A screen of crystals that contain vanadium for a given elastic constant C11

Which of 10 crystals that contain vanadium has an elastic constant C11 of 228.02 GPa, within 10.00 GPa? We calculate the elastic constant C11 for one candidate at a time, with SevenNet-l3i5 in SevenNet.

The formation energy of every candidate is known from earlier calculations. Here they are.

```
candidate   structure  formation energy (eV/atom)
Ta2VWP4          P3m1                      -0.819
VCoSi4           R-3m                      -0.380
V2MnFe         P4/mmm                      -0.278
Ti3VCN3          P4mm                      -1.379
VWN               R3m                      -0.404
HfV2C3          P-3m1                      -0.607
V6FeAu           Pm-3                      -0.084
VAl3N           Pm-3m                       0.129
VW2N3             R32                      -0.481
Ti3V3Si2C4       P3m1                      -0.747
```

Among crystals that contain vanadium, a higher formation energy mostly goes with a lower elastic constant C11. Earlier results show this. It guides our choice.

Our first choice is VWN. The calculated elastic constant C11 is 363.19 GPa. Too high. We need a higher formation energy, so we take VAl3N (0.129 eV/atom). It gives 119.18 GPa. Linear estimate puts the formation energy at about -0.109 eV/atom, so V6FeAu (-0.084 eV/atom) is next. It gives 234.22 GPa. This crystal meets the target of 228.02 GPa. The search ends after three runs.